# Search over strain along [0001] under uniaxial stress for the transverse strain of Au (P6_3/mmc)

The question was at which strain along [0001] under uniaxial stress the transverse strain of Au (P6_3/mmc) reached −0.6 %, within 0.1 %. It was answered with PBEsol calculations in GPAW 26.7.0. Runs were available for -1.5, -0.75, +0.75 and +1.5 %, and only for these.

The run at +0.75 % came first and yielded −0.3 %. +1.5 % was run next and gave −0.6 %. It lay on the side indicated by physics, since a crystal that is stretched in one direction usually shrinks across it and the value so far had been too high. With this the target of −0.6 % was met within the tolerance, and the search stopped.